# Searching crystals that contain copper for a given volume per atom

One candidate at a time, r2SCAN+D3(BJ) calculations in VASP give the volume per atom of 16 crystals that contain copper until one reaches 10.713 Å³, within 0.600 Å³. Already at hand is the mean atomic mass of every candidate:

| candidate | structure | mean atomic mass (u) |
|---|---|---|
| CuSe | zinc blende | 71 |
| CuSe | wurtzite | 71 |
| Cu2O3 | Pn-3m | 35 |
| Cu4SnAs4 | P-43m | 75 |
| CuF2 | Pbca | 34 |
| GaCuCl4 | P2/m | 46 |
| CuCl | wurtzite | 49 |
| Cu3Ag3Sn2 | Pm | 94 |
| CuTe2I | P2_1/c | 111 |
| CuH4C5SN3 | P2_1 | 14 |
| CuBr | P4/nmm | 72 |
| CuSnO3 | Pmma | 46 |
| CuBr | wurtzite | 72 |
| Cu2SO4 | P2/c | 32 |
| La2Cu2SnPb | P-6m2 | 122 |
| Zn3Cu2Cl2O4 | I4/mmm | 42 |

For crystals that contain copper, a higher mean atomic mass has mostly come with a larger volume per atom in earlier results, and the choice uses this.

To begin, CuCl was calculated. It gives 18.854 Å³.

The last result is above the target, so the search moves to a lower mean atomic mass. CuH4C5SN3, with 14 u, gives 11.147 Å³.

Done in two runs: this crystal is the one that was looked for.